Using PBEsol in Quantum ESPRESSO, we look for the share of As replaced by P that brings the band gap of Ca3AsN (Pnma) to 0.839 eV, allowing a tolerance of 0.020 eV. Calculations are available only at the following settings: 0, 25, 50, 75 and 100 %.

The first run, at 25 %, gives 0.893 eV.

Being above the target, this result calls for a second run to fix the direction. At 0 %, the value is 0.801 eV.

Between the adjacent settings 0 % and 25 %, the results enclose the target of 0.839 eV, but each lies outside the tolerance, so no setting qualifies. The closest result, 0.801 eV, comes from 0 %. A linear estimate puts the crossing at about 10 %.